## Finding the share of Na replaced by K that gives Na3P (P6_3/mmc) its wanted volume per atom

At which share of Na replaced by K does the volume per atom of Na3P (P6_3/mmc) reach 25.256 Å³, within 0.600 Å³? Calculations with PBEsol in VASP 6.6.1 answer this. The available runs use 0, 16.7, 66.7, 83.3 and 100 %, and nothing lies in between.

The first run, at 100 %, gives 34.287 Å³.

The search starts at the end of the available range, but the value there is too high. As a result, every remaining candidate lies on one side, and 83.3 % comes next. It yields 32.754 Å³.

Drawing a straight line through the last two results, we expect the target at about 2 %. The closest setting we can use is 0 %, which yields 22.966 Å³.

A straight line through the last two runs reaches the target at about 19 %. The nearest available setting is 16.7 %, and it gives 25.330 Å³.

This meets the target of 25.256 Å³ within the tolerance, after four runs in total.